The density of InP (zinc blende) is to be brought to 5.13 g/cm³, within 0.02 g/cm³, by choosing the pressure. Each run is a Vashishta calculation in LAMMPS 22 Jul 2025. The available settings are 0, 1.5, 3 and 6 GPa. Runs cannot be performed anywhere else.

A first calculation at 0 GPa yields 4.79 g/cm³. The current result is too low. Given that pressure raises the density, 3 GPa is the sensible next choice, and it yields 4.97 g/cm³. Linearly, the target would lie at about 5.7 GPa. The closest setting available is 6 GPa. It gives 5.13 g/cm³. That is close enough to the target, so we stop here.